At which strain along [001] under uniaxial stress does the volume per atom of TaNb3C4 (Pmmm) reach 11.14 Å³, within 0.01 Å³? To answer this, calculations with r2SCAN in VASP 6.6.1 are run at several settings. A run is possible at each of -1.5, 0, +1.5 and +3 %, and these are the only settings we can use.

The search opens with a run at 0 %, and the result is 11.23 Å³. The result up to this point is too high. It is known that stretching a crystal usually gives it more volume, so the setting has to be shifted accordingly, and with -1.5 % the calculation gives 11.14 Å³. With this result inside the tolerance, the search stops, having taken two runs in total.